This section searches for the strain along [100] under uniaxial stress that gives SiGe7 (P-4m2) a mean nearest-neighbour distance of 2.4360 Å, with a tolerance of 0.0004 Å. All runs use PET-OMAD-S, as implemented in UPET. The available settings are limited to -1, 0, +1 and +2 %.

The search begins at 0 %, with a result of 2.4348 Å. Given that stretching a crystal usually moves its atoms apart and that the present value is too low, the next run uses +2 %. Its result is 2.4386 Å. From a linear estimate through the last two points, the target lies at about +0.6 %. The run at the nearest available setting, +1 %, gives 2.4370 Å. No setting meets the target. The target lies between the results for the neighbouring settings 0 % and +1 %, but neither is within the tolerance. The closest is +1 %, with 2.4370 Å. Linear interpolation between the two results reaches 2.4360 Å at about +0.5 %.